We want to find the biaxial strain in its plane at which the maximum zone-centre phonon frequency without LO shift of HfTeSe (single layer) reaches 201 cm⁻¹, within 1 cm⁻¹. To answer this, we run PBEsol calculations in GPAW. Keep in mind that runs are possible at 0, +1.5, +3 and +6 % and at no other settings.

We begin at +3 %, which gives 198 cm⁻¹. The result falls short of the target, and we do not yet know which way to go. So we try 0 %, where the value is 212 cm⁻¹. The target lies between the results at 0 % and +3 %, so we try +1.5 %, which lies between them. It gives 205 cm⁻¹. Since the neighbouring settings +1.5 % and +3 % give results on either side of the target of 201 cm⁻¹, and both fall outside the tolerance, the search cannot succeed with the settings available. The nearer result belongs to +3 %, at 198 cm⁻¹. Linear interpolation between the two suggests a setting of about +2.4 %.

To close, the runs are set out below in the sequence in which they were done.

\begin{tabular}{lr}
\hline
strain (\%) & max. phonon at Γ, no LO shift (cm⁻¹) \\
\hline
3 & 198 \\
0 & 212 \\
1.5 & 205 \\
\hline
\end{tabular}